Which of 11 films that contain magnesium has an electron affinity of 2.5 eV, within 0.1 eV? Candidates are calculated one by one with r2SCAN in VASP 6.6.1. Geometry came from a prior PBEsol relaxation. For each candidate, band gap is already known from earlier calculations:

| candidate | crystal structure | film | band gap (eV) |
|---|---|---|---|
| MgO2(11-20) | R-3m | 6.3 Å | 3.003 |
| KMg3In2Bi3(100) | – | 7 Å, In at the surface | 0.326 |
| KMgSb(10-10) | P6_3mc | 8.3 Å | 1.143 |
| MgSiAs2(110) | I-42d | 6.3 Å | 0.571 |
| Mg2CdO3(100) | C2/m | 19.8 Å | 2.285 |
| MgCd4Te3Se2(100) | I-4m2 | 6.7 Å | 1.774 |
| CaMg2Bi2(11-20) | P-3m1 | 9.5 Å | 1.046 |
| MgCdTe2(110) | I-42d | 9.1 Å | 2.526 |
| Mg3Zn2O5(001) | Immm | 15.0 Å | 1.838 |
| MgGeO3(001) | C2/c | 10.2 Å | 3.249 |
| MgSnS2(001) | – | 10 Å, Sn at the surface | 0.936 |

Among films that contain magnesium, earlier results link a larger band gap to a smaller electron affinity in most cases. The search uses this to pick the next candidate. MgSnS2(001) is run first and gives 3.6 eV. Result too high. Next candidate Mg2CdO3(100), band gap 2.285 eV, larger than before. Result 2.5 eV. This crystal meets the target within tolerance. The search stops here.